Here I determine the pressure at which ZrPbAsN (P3m1) reaches a lattice parameter c of 8.3640 Å, within 0.0090 Å, by calculation with LDA in CP2K. Runs are only possible at 0, 1, 2 and 4 GPa.

At 0 GPa I obtain 8.3843 Å. So far the value is too high. From physics, pressure usually shortens the lattice parameters. I therefore continue with 2 GPa, and the result is 8.3009 Å.

With the target between the values at 0 GPa and 2 GPa, I go to 1 GPa and find 8.3387 Å. No setting meets the tolerance. 0 GPa and 1 GPa are neighbours and bracket the target of 8.3640 Å, yet both miss it. I take 0 GPa as the closest, with 8.3843 Å, and note that linear interpolation puts the target at about 0.4 GPa.